**Screening crystals with the zinc-blende structure for a desired band gap**

Which of 12 crystals with the zinc-blende structure has a band gap of 0.89 eV, within a tolerance of 0.08 eV? To answer this, the band gap of individual candidates is calculated in turn with WC+SOC in Elk. Prior to these calculations, the crystal structures were relaxed with PBEsol. The mean atomic mass of each candidate is already known and is listed in the following table.

```
candidate  mean atomic mass (u)
GaN                        41.9
GaP                        50.3
ZnTe                       96.5
CdTe                      120.0
InAs                       94.9
InP                        72.9
GaAs                       72.3
MgTe                       76.0
KBr                        59.5
RhTe                      115.3
BeTe                       68.3
InSb                      118.3
```

In selecting candidates, use is made of the observation, based on earlier results for crystals with the zinc-blende structure, that a higher mean atomic mass is mostly associated with a smaller band gap. Starting with KBr, the calculated band gap is 4.38 eV. The result is above the target, which points to a crystal with a higher mean atomic mass. For CdTe, with a mean atomic mass of 120.0 u, the value obtained is 0.32 eV. Linear estimation from the two latest results indicates a mean atomic mass of about 111.5 u. Of those remaining, RhTe (115.3 u) is the nearest, and it gives 0.00 eV. Against the expected tendency, RhTe takes the value further from the target. Evidently, the mean atomic mass does not determine the outcome on its own. Since the result falls short of the target, the next candidate is chosen with a lower mean atomic mass. This is ZnTe, with a mean atomic mass of 96.5 u, and its calculation yields 0.91 eV. This crystal is therefore the one that was sought, and the search ends after four runs.